Calculations with PBEsol in the unnamed code were used to establish at which share of Pb replaced by Hf the volume per atom of PbO2 (rutile) comes to 13.30 Å³, with a tolerance of 0.09 Å³. No settings other than 0, 25, 50, 75 and 100 % are accessible in the calculations.

The search was started at 100 %, where a value of 12.48 Å³ was obtained. The first run was made at the extreme end of the available settings, and its result was too low. Only settings on one side therefore remain, and 75 % was taken next. It gave 12.89 Å³. From a straight line through the last two points, the target is expected at approximately 50 %, so the nearest available setting, 50 %, was used next, giving 13.29 Å³. This is within the tolerance of the target, and the search was ended after three runs.